# Target minimum direct gap of Cs2LiLaCl6 (Fm-3m): scan over pressure

This search looked for the pressure at which Cs2LiLaCl6 (Fm-3m) had a minimum direct gap of 4.821 eV, within 0.010 eV. All runs used PBEsol in ABINIT. The calculations started from crystal structures that had been relaxed with PBE. The available settings were 0, 1, 2, 3 and 4 GPa, and no runs were made at other values.

The first run, at 0 GPa, gave 4.589 eV. The first result, obtained at the end of the available range, was too low. Only one direction was left to search, and 2 GPa was tried next. It gave 4.746 eV. From the last two runs, a linear estimate placed the target near 3.0 GPa. We used the closest available setting, 3 GPa, and obtained 4.814 eV. This was within the tolerance, and the search ended there.